The biaxial strain in the (100) plane at which B4AsN3 (Pmm2) reaches a given volume per atom

The runs below search for the biaxial strain in the (100) plane that gives B4AsN3 (Pmm2) a volume per atom of 7.66 Å³, allowing 0.01 Å³ either way. They were done with GFN1-xTB in tblite 0.8.0. The settings covered by the runs are -0.5, 0, +0.5 and +1 %. No other settings can be checked with this data.

The first run, at +1 %, gives 7.77 Å³. At this point the value is too high. The search continues on the side given by the fact that stretching a crystal usually gives it more volume, which leads to +0.5 % and a result of 7.70 Å³. The last two runs define a straight line that meets the target at about +0.21 %. The nearest setting available is 0 %, where the calculation gives 7.64 Å³. No available setting gives a result close enough to 7.66 Å³. The target lies between the results of two neighbouring settings, 0 % and +0.5 %, and neither is within the tolerance. 0 % comes closest, with 7.64 Å³. On a straight line between the two results, the target falls at about +0.17 %.